This section searches 9 crystals of space group R3m that contain nitrogen for an effective hole mass of 0.09 mₑ, with a tolerance of 0.01 mₑ. The calculations use SCAN in VASP and proceed candidate by candidate. A separate relaxation with PBEsol supplied the crystal structures.

For each candidate, the minimum direct gap is already known from previous calculations. The table below shows these values.

| candidate | minimum direct gap (eV) |
|---|---|
| ScInN2 | 1.690 |
| YSc3Ga3N7 | 1.500 |
| AlBAsN | 1.014 |
| TaRuCN | 0.652 |
| B2PN | 1.575 |
| Sc3GaIn3N7 | 1.335 |
| Y2ScAlN4 | 1.567 |
| Y2ScGaN4 | 1.787 |
| YSc3In3N7 | 1.703 |

Among crystals of space group R3m that contain nitrogen, a larger minimum direct gap has mostly gone with a larger effective hole mass in earlier results. The search uses this to choose among the candidates. The search starts with ScInN2. The result is 0.91 mₑ. Since the value is too high, the next candidate should have a smaller minimum direct gap. For TaRuCN (0.652 eV), the result is 0.09 mₑ. This meets the target of 0.09 mₑ within the tolerance. The crystal sought has been found after two runs.